Locating the strain along [010] under uniaxial stress that sets the mean nearest-neighbour distance of Ag3Au3Sn2 (Pmm2)

Calculations with PBEsol in GPAW were used to find the strain along [010] under uniaxial stress at which Ag3Au3Sn2 (Pmm2) has a mean nearest-neighbour distance of 2.898 Å, within 0.002 Å. The calculations are limited to -1.6, -0.8, 0, +0.8 and +1.6 %.

A first calculation at 0 % yielded 2.883 Å.

So far the result is too low. It is known that stretching a crystal usually moves its atoms apart. The search therefore moves to +1.6 %. There the value is 2.897 Å. This meets the tolerance. In total, the search required two runs.